## Choosing the thickness of a film with (100) faces that gives NiPd (C2/m) a wanted density of states near the Fermi level

At which thickness of a film with (100) faces does the density of states near the Fermi level of NiPd (C2/m) come to 1.628 states/eV per atom, within 0.002 states/eV per atom? This is answered with calculations in VASP 6.6.1, using PBE. The only settings that can be computed are 4.3, 8.7, 13 and 17.4 Å.

The search starts at 8.7 Å. The result is 1.633 states/eV per atom. This value is too high. One run does not show which way to go. A second run is therefore made at 13 Å. It gives 1.627 states/eV per atom. The result lies within the tolerance. The search took two runs in total.